This search varies the biaxial strain in the (001) plane for Ga3AlN4 (Cm) until its band gap comes within 0.010 eV of 2.281 eV. Each run uses PBE in ABINIT 10.8.3. Runs are possible only at -1, 0, +1 and +2 %.

A run at 0 % opens the search with 2.260 eV.

That is too low. One run does not show which way to go, so a second run follows at −1 %. It gives 2.313 eV. The target, 2.281 eV, falls between two neighbouring settings, −1 % and 0 %. Neither result lies within the tolerance, so no setting fits. 0 % comes nearest with 2.260 eV. By linear interpolation, the target corresponds to about −0.4 %.